For W4Si3Ge5 (Imm2), the pressure is sought at which the mean nearest-neighbour distance equals 2.609 Å to within 0.002 Å. The calculations employ r2SCAN+SOC and were run in the unnamed code. Runs are possible at 0, 5, 10 and 15 GPa and at no other settings.

The initial run was made at 0 GPa and produced 2.624 Å.

Because pressure usually brings the atoms closer together, a value that is too high indicates which side of the range to pursue. The run at 10 GPa was chosen on that basis and yields 2.597 Å.

A straight line through the last two runs reaches the target at about 5.6 GPa. The nearest available setting is 5 GPa, which gave 2.610 Å.

This lies within the tolerance of the target, and the search is concluded after three runs.